Finding a crystal with a given elastic constant C12 among crystals with the cubic perovskite structure

The question is which of 9 crystals with the cubic perovskite structure reaches an elastic constant C12 of 24.52 GPa, to within 3.00 GPa. Each candidate is calculated separately with r2SCAN+rVV10, using VASP.

Before choosing, we collect what is already known. Earlier calculations provide the volume per atom for each candidate:

```
candidate  volume per atom (Å³)
KTaO3                     12.68
KMgF3                     12.35
KTaSe3                    26.02
CsCdCl3                   28.49
KTaS3                     22.52
KCdCl3                    27.53
KCoF3                     12.96
BaZrO3                    14.86
RbNbO3                    13.10
```

Among crystals with the cubic perovskite structure, a larger volume per atom mostly goes with a lower elastic constant C12, as earlier results show. We use this to choose among the candidates.

Candidate 1 is KTaS3, with a calculated elastic constant C12 of 44.34 GPa. This is too high, so the next candidate should have a larger volume per atom. We take KCdCl3, whose volume per atom is 27.53 Å³. It gives 21.62 GPa. The value is within the tolerance. This crystal is therefore the one sought, and the search ends after two runs.